### Finding the biaxial strain in the (001) plane that gives HfSnO4 (Cmmm) a chosen in-plane stress

The aim here is to find the biaxial strain in the (001) plane at which the in-plane stress of HfSnO4 (Cmmm) reaches 3.1 GPa, to within 0.3 GPa. This was done with calculations using PBE in VASP 6.6.1. The calculations were limited to the settings -1, -0.5, +0.5 and +1 %. Any answer therefore refers to one of these values rather than to a point in between.

At -0.5 %, the first calculation gives -1.7 GPa.
It is known that more stretching needs more tensile stress. As the result up to this point was too low, this pointed towards +1 %, which gave 3.2 GPa.
As this falls within the tolerance, no further runs were needed.